**A search among crystals that contain boron for a given mean nearest-neighbour distance**

The following question is considered: which of 11 crystals that contain boron has a mean nearest-neighbour distance of 1.857 Å, within 0.030 Å? The mean nearest-neighbour distance is obtained with GFN1-xTB in tblite 0.8.0, one candidate after another.

The following table gives the mean atomic mass of the candidates, which is available before any calculation is made.

\begin{tabular}{lr}
\hline
candidate & mean atomic mass (u) \\
\hline
In7BAs8 (Pmm2) & 88.37 \\
GaB5PN5 (Cm) & 18.73 \\
B2AsN (Pm) & 27.64 \\
B7SbN8 (Cm) & 19.34 \\
Al2InBAs4 (R3m) & 59.91 \\
B2PN (Pm) & 16.65 \\
ScB3N4 (Pm) & 16.68 \\
B4AsPN2 (Pm) & 22.14 \\
GaB5AsN5 (P1) & 22.39 \\
B3PN2 (Cmcm) & 15.24 \\
B4BiAsP2 (Pmm2) & 48.64 \\
\hline
\end{tabular}

Among crystals that contain boron, earlier results indicate that the mean nearest-neighbour distance is mostly larger where the mean atomic mass is higher. The candidates are selected with this in mind.

1. For the first candidate, B3PN2, the calculation gives 1.537 Å.
2. A crystal with a higher mean atomic mass is needed because the last value is too low. The choice falls on B2AsN (mean atomic mass 27.64 u), which gives 1.690 Å.
3. A straight line through the last two results places the target at a mean atomic mass of about 41.17 u. Of the candidates left, B4BiAsP2 comes nearest, with 48.64 u, and it gives 2.044 Å.

It is expected, on the evidence of the completed runs and of the search rule, that the wanted crystal has a mean atomic mass between 27.64 u and 48.64 u. No untried candidate is found in this interval, so the search ends here. Of the crystals computed, B2AsN came closest, with 1.690 Å.